At which strain along [100] under uniaxial stress does the mean nearest-neighbour distance of YScN2 (P4/mmm) reach 2.327 Å, within 0.002 Å? Calculations with PET-OMat-S in UPET are used to find out. Calculations are available only at -4.5, -3, -1.5 and 0 %.

At 0 %, the starting point, the result is 2.360 Å. The current result is too high, and stretching a crystal usually moves its atoms apart. This points to -1.5 % as the next setting. The run there gives 2.353 Å. The target has not yet been reached in this direction, so -3 %, further along, is tried next and gives 2.340 Å. By a linear estimate from the two most recent runs, the target lies at about -4.5 %. At -4.5 %, the nearest available setting, the result is 2.327 Å. The target was 2.327 Å. This result is within the tolerance, so no further run is needed.

The table gives every run in order of execution.

| strain (%) | mean nearest-neighbour distance (Å) |
|---|---|
| 0 | 2.360 |
| -1.5 | 2.353 |
| -3 | 2.340 |
| -4.5 | 2.327 |